### A search among crystals that contain niobium for a wanted value of transverse speed of sound

Which of the 15 crystals that contain niobium has a transverse speed of sound within 0.10 km/s of 3.66 km/s? I calculated the candidates in turn with SevenNet-0, using SevenNet.

The table below gives the volume per atom of the candidates, taken from earlier calculations.

| candidate | structure | volume per atom (Å³) |
|---|---|---|
| TaNb5As2P4 | Imm2 | 16.811 |
| NbSi7C8 | P3m1 | 10.927 |
| NbAlPb2O6 | P4/mmm | 12.679 |
| NbCrC2 | R-3m | 10.030 |
| TaNbW2 | Heusler | 17.078 |
| TaNbVN3 | P-6 | 10.966 |
| Sr2HfNbO6 | P4/mmm | 13.966 |
| Sc2TaNbO8 | C2 | 11.437 |
| K3TaNb2O9 | Cm | 13.474 |
| Zr3Hf2NbZn6 | Cmm2 | 18.455 |
| Ba2NbAlO6 | Fm-3m | 13.175 |
| BaNaNb2O6 | P4/mmm | 13.624 |
| TaNbW2 | Pmmm | 17.131 |
| TaNbMo4 | F-43m | 17.358 |
| Hf2Nb2CrN5 | R3m | 10.931 |

For crystals that contain niobium, previous results indicate that the volume per atom and the transverse speed of sound tend to move in opposite directions: where the volume per atom is larger, the transverse speed of sound is mostly lower. This informs the order of candidates.

1. Starting with TaNbMo4, the result is 1.60 km/s.
2. Since the result is below the target, I chose a crystal with a smaller volume per atom, namely NbAlPb2O6 (12.679 Å³), which gave 3.24 km/s.
3. A linear estimate from the last two results points to a volume per atom near 11.481 Å³. The closest remaining candidate is Sc2TaNbO8, at 11.437 Å³, which gives 2.96 km/s.
4. For Sc2TaNbO8, the outcome departed from the target instead of approaching it, indicating that the volume per atom is only a rough guide. Since the result is below the target, I chose a crystal with a smaller volume per atom, namely NbCrC2 (10.030 Å³), which gave 3.59 km/s.

With this result, the crystal sought has been found, after four runs.